Identifying, among crystals of space group P6_3mc that contain sulfur, a crystal of given density

The aim is to identify, among 12 crystals of space group P6_3mc that contain sulfur, a crystal whose density is 4.8 g/cm³ within 0.1 g/cm³. Candidates are calculated sequentially with PET-OMat-S, using UPET. Known values of the mean atomic mass are available for all candidates and are given in the following table.

```
candidate	mean atomic mass (u)
ZnS	48.72
Cd2TeS	96.12
Zn2SeS	60.45
HgS	116.33
MgS	28.18
ZnBeS2	34.63
Na6ZnS4	30.14
CdS	72.23
La4CdS6O	73.03
Na6ZnSe3S	42.94
ZnPbS2	84.17
MgHgS2	72.25
```

Earlier results for crystals of space group P6_3mc that contain sulfur show that those with a higher mean atomic mass mostly have a higher density. This guides the choice of candidates. The search begins with Na6ZnSe3S, which gives 2.9 g/cm³. With the value too low, the next choice is ZnPbS2, whose mean atomic mass of 84.17 u is higher. The calculation gives 5.2 g/cm³. The last two results, taken on a straight line, reach the target at a mean atomic mass of approximately 77.00 u. The candidate closest to this value is La4CdS6O (73.03 u), for which the result is 5.3 g/cm³. For La4CdS6O, the result departs from the target instead of approaching it. This indicates that the mean atomic mass does not account for everything. The search continues nonetheless. With the value too high, the next choice is Zn2SeS, whose mean atomic mass of 60.45 u is lower. The calculation gives 4.6 g/cm³. A linear estimate from the last two results puts the target near a mean atomic mass of 64.04 u. The nearest remaining candidate is CdS (72.23 u), which yields 4.6 g/cm³. The result is too low. The next candidate therefore has a higher mean atomic mass: MgHgS2, at 72.25 u, which gives 4.8 g/cm³. With this result the target of 4.8 g/cm³ is met within the tolerance, and the search among the crystals ends here.